Task: find the strain along [111] under uniaxial stress at which LaAlO3 (cubic perovskite) has a maximum zone-centre phonon frequency without LO shift of 677.30 cm⁻¹ ± 2.00 cm⁻¹, using PET-OMAD-S in UPET. No setting other than -3, -1.5, 0, +1.5 and +3 % can be run.

We start at +1.5 % and obtain 641.58 cm⁻¹. The value falls short of the target. To find the direction, a second run is made at +3 %. It gives 635.68 cm⁻¹. The value moved away from the target, so we turn around and try 0 %, which gives 651.10 cm⁻¹. The step was in the right direction but fell short. Continuing to -1.5 % gives 666.20 cm⁻¹. A linear estimate based on the last two runs gives about -2.6 %. The closest setting available is -3 %, with 677.42 cm⁻¹. The result is close enough to 677.30 cm⁻¹, and the search ends here.

The following table gives every run described above, listed in the order of execution.

```
strain (%),"max. phonon at Γ, no LO shift (cm⁻¹)"
1.5,641.58
3,635.68
0,651.10
-1.5,666.20
-3,677.42
```